Which of 12 crystals that contain potassium has a density of 3.05 g/cm³, within 0.10 g/cm³? The density is calculated with r2SCAN in VASP 6.6.1, one candidate at a time. The mean atomic mass is already known for each candidate:

| candidate | structure | mean atomic mass (u) |
|---|---|---|
| K2CaC2O6 | R-3m | 21.66 |
| KRu2BiO6 | Imm2 | 54.62 |
| KHgBr3 | cubic perovskite | 95.88 |
| CsKPO3F | Pnma | 38.57 |
| CsKCl2 | R-3m | 60.73 |
| KPb | P4/mmm | 123.15 |
| K2CoF6 | Fm-3m | 27.90 |
| K2CaF4 | I4/mmm | 27.75 |
| K2CdCl4 | I4/mmm | 47.49 |
| K2NiAs2 | Cmcm | 57.35 |
| K2TaNbO6 | C2 | 44.80 |
| Cs2KAgF6 | Fm-3m | 52.68 |

Among crystals that contain potassium, a higher mean atomic mass has mostly gone with a higher density in earlier results. The choice of the next candidate relies on this, within crystals that contain potassium only.

1. Starting with K2CaC2O6, the calculated density is 2.62 g/cm³.
2. This is too low, so a crystal with a higher mean atomic mass is next: K2CoF6, with 27.90 u. It gives 3.12 g/cm³.

This matches the target of 3.05 g/cm³ within the tolerance, so the crystal is the one looked for.